The aim is to find, among 10 films with (11-20) faces, one with an ionisation energy of 4.604 eV, give or take 0.100 eV. Candidates are calculated one by one with WC in SIESTA 5.4.2. The structures used here had been relaxed beforehand with a different method, r2SCAN.

The table below shows each candidate's band gap, as found in earlier calculations.

```
candidate         crystal structure    film  band gap (eV)
ZnIn4P4S(11-20)                 R3m   6.2 Å            0.7
MgZn4Te5(11-20)                 R3m   4.3 Å            2.3
Al3AsPN(11-20)                 P3m1   5.5 Å            0.6
Ga2In3As5(11-20)                R3m   6.3 Å            0.5
GaInO3(11-20)                   R3c  10.5 Å            1.4
BaS(11-20)                NiAs type  10.9 Å            1.6
TiSiC2(11-20)                  P3m1   4.9 Å            0.4
Zn5Te4Se(11-20)                 R3m   6.4 Å            1.8
Al3GaO6(11-20)                  R-3   9.8 Å            3.4
AlInO3(11-20)                   R3c  10.3 Å            1.8
```

The choice is guided by a trend seen earlier for films with (11-20) faces: those with a larger band gap tend to have a higher ionisation energy.

The search opens with Al3GaO6(11-20), and the result is 7.776 eV.

Above target. Next is GaInO3(11-20), chosen for its smaller band gap (1.4 eV), and it gives 6.923 eV.

The result is above the target. Moving to a smaller band gap, we try Ga2In3As5(11-20) (0.5 eV), which gives 4.977 eV.

That is too high, so a crystal with a smaller band gap is next: TiSiC2(11-20), whose band gap is 0.4 eV. It gives 3.961 eV.

Result: no crystal found. The expected band gap is somewhere between 0.4 eV and 0.5 eV, going by the data so far and the rule used to pick candidates. No untried candidate lies in that interval. For reference, the closest value came from Ga2In3As5(11-20): 4.977 eV.